At what share of Cd replaced by Hg does CdSe (wurtzite) arrive at a mean nearest-neighbour distance of 2.681 Å, give or take 0.001 Å? The search below answers this with r2SCAN calculations in VASP. Because runs can only be performed at 0, 16.7, 66.7, 83.3 and 100 %, the question comes down to choosing among these settings.

A first calculation at 83.3 % yields 2.672 Å. Too low, then. With just one result there is no telling which way to turn, so the search tries 100 % next and obtains 2.681 Å. With that, the target of 2.681 Å is met within the tolerance, and two runs turned out to be enough.